Finding the biaxial strain in the (010) plane at which TiNbV2O8 (C2/m) has the required density

For TiNbV2O8 (C2/m), the biaxial strain in the (010) plane that gives a density of 4.574 g/cm³, within 0.006 g/cm³, is sought here with PET-OMat-S in UPET. The accessible settings are limited to -1, -0.5, 0, +0.5 and +1 %, and no intermediate values can be run.

A first run at 0 % yields 4.628 g/cm³.

So far the result is too high, and stretching a crystal usually lowers its density. This points to +0.5 % as the next setting, which yields 4.600 g/cm³.

The last two runs, joined by a straight line, put the target near +0.96 %. +1 % is the closest available setting and gives 4.571 g/cm³.

The search is complete, since this value is within the tolerance.